**Gd2O3 (P-3m1) with the biaxial strain in the (0001) plane varied to match a required volume per atom**

Using PET-OMat-S in UPET, we searched for the biaxial strain in the (0001) plane at which the volume per atom of Gd2O3 (P-3m1) equalled 14.68 Å³ within 0.02 Å³. The available settings were -1, 0, +1 and +2 %, and no calculations were made between or beyond them.

At 0 %, the first calculation gave 14.47 Å³. At this stage the value was too low. It is known that stretching a crystal usually gives it more volume. The search therefore continued with +1 %, and the result was 14.60 Å³. The linear estimate from the last two runs was about +1.6 %. The closest setting available was +2 %, and it gave 14.72 Å³. The settings +1 % and +2 % were neighbours, and the target of 14.68 Å³ lay between their results. Neither result fell within the tolerance, so the search ended without a match. The closer of the two was +2 %, with 14.72 Å³. A straight line between the two results reached the target at about +1.7 %.

For reference, the runs were tabulated as follows, in the sequence in which they were performed.

\begin{tabular}{lr}
\hline
strain (\%) & volume per atom (Å³) \\
\hline
0 & 14.47 \\
1 & 14.60 \\
2 & 14.72 \\
\hline
\end{tabular}